### Searching among crystals that contain tantalum for a target elastic constant C13

The aim is to find which of 10 crystals that contain tantalum has an elastic constant C13 of 55.6 GPa, within 6.0 GPa. The elastic constant C13 is calculated for one candidate at a time with PBEsol in SIESTA.

Earlier calculations give the following values of formation energy for the candidates.

| candidate | structure | formation energy (eV/atom) |
|---|---|---|
| KTaO2 | P6_3/mmc | -2.3025 |
| ZrTaCN | P4/mmm | -1.3777 |
| TiTaRu2 | P4/mmm | -0.5386 |
| TaN | WC type | -1.5810 |
| TaP | WC type | -1.0259 |
| TaB2 | P6/mmm | -0.7725 |
| LiTaO2 | P6_3/mmc | -2.5735 |
| TaSF2 | P4/mmm | -2.1011 |
| ScTaSi2O8 | I-4m2 | -3.0638 |
| TaCo2Rh | P4/mmm | -0.3643 |

Among crystals that contain tantalum, a higher formation energy has mostly come with a higher elastic constant C13 in earlier results. The search used this to decide which candidate to try.

The first candidate is TaP, and its elastic constant C13 comes out as 169.9 GPa.

This is too high, so a crystal with a lower formation energy is next: LiTaO2, whose formation energy is -2.5735 eV/atom. It gives 45.6 GPa.

A straight line through the last two results suggests a formation energy near -2.4490 eV/atom. Of those remaining, KTaO2 (-2.3025 eV/atom) is closest, and it gives 58.0 GPa.

This is within the tolerance, and the search ended after three runs with this crystal.